The band gap of Sr3ZrTi2O9 (P4/mmm) depends on the pressure. We look for the pressure that gives 1.79 eV, within 0.01 eV. For this we run PBE calculations in CP2K. Only a fixed set of settings is available. These are 0, 2, 4 and 8 GPa.

We begin with 0 GPa. This gives 1.73 eV. The first run sits at one end of the available settings. Its value is too low. Settings on one side remain to be tried. Next comes 4 GPa, with a result of 1.79 eV. The value lies within the tolerance. We stop after two runs.